### Picking a crystal by its formation energy from crystals that contain carbon

We search 14 crystals that contain carbon for one with a formation energy of 0.5764 eV/atom, allowing 0.0900 eV/atom either way. Each candidate is calculated on its own, with LDA in VASP 6.6.1.

From earlier calculations we already know the volume per atom of each candidate. Here they are:

| candidate | structure | volume per atom (Å³) |
|---|---|---|
| TaMoC2 | P-6m2 | 10.6 |
| In2Ni6C | Fm-3m | 11.3 |
| TaWCN | R3m | 10.5 |
| HfTi2C2N | I4mm | 10.4 |
| NbC | rock salt | 10.9 |
| Ti5CN4 | R-3m | 9.2 |
| CdHgC2N4 | R-3m | 13.0 |
| SiC | R3m | 10.2 |
| Zn3SeC | Pmmm | 15.2 |
| TiNbC2 | P-6m2 | 12.3 |
| SiSnPbC | Cm | 21.4 |
| Nb3V2CN4 | R-3m | 9.6 |
| Ti2CN | Pmmn | 9.4 |
| BaC2 | P6/mmm | 12.2 |

Here is a helpful pattern from earlier results: among crystals that contain carbon, the volume per atom and the formation energy mostly rise together. So we let the volume per atom guide our choice. First we calculate Nb3V2CN4 and get a formation energy of -1.2160 eV/atom. The value is below the target. We move to a larger volume per atom and pick Zn3SeC, with 15.2 Å³, which gives 0.2809 eV/atom. Since the result is too low, the next candidate should have a larger volume per atom. We take SiSnPbC (21.4 Å³) and get 0.5599 eV/atom. So this is the crystal we were looking for, and the search stops here after three runs.